**Screening crystals that contain silicon for a specified shear modulus**

The aim is to identify, among 11 crystals that contain silicon, a crystal whose shear modulus is 32.28 GPa to within 5.00 GPa. Candidates are calculated one after another with PET-MAD-S 1.6 using UPET 0.3.1. Values of volume per atom from earlier calculations are available for all candidates and are shown here.

```
candidate         volume per atom (Å³)
ZrRuSi2 (Pmc2_1)                15.792
Ta2MoSi6 (C222)                 13.874
Si5SnC6 (P3m1)                  11.296
MoSi2 (I4/mmm)                  13.287
PtIrSi2 (Pmn2_1)                14.621
GaSi11 (Cm)                     15.527
HfTi3Si8 (C222)                 14.476
Zr4Si3Ge (P2/m)                 18.786
Zr3Si3N8 (R3)                   11.707
SiGeSn2 (C222)                  22.598
Si5Ge2Sn5 (Pmm2)                26.405
```

For crystals that contain silicon, earlier results indicate that volume per atom and shear modulus mostly move in opposite directions. Candidates with a larger volume per atom are therefore expected to have a lower shear modulus.

The first calculation, for Ta2MoSi6, yields 144.60 GPa.

To bring the result down, a crystal with a larger volume per atom is chosen, namely Si5Ge2Sn5 at 26.405 Å³, and it yields 32.21 GPa.

The result is close enough to 32.28 GPa, so this is the crystal that was looked for. The search took two runs.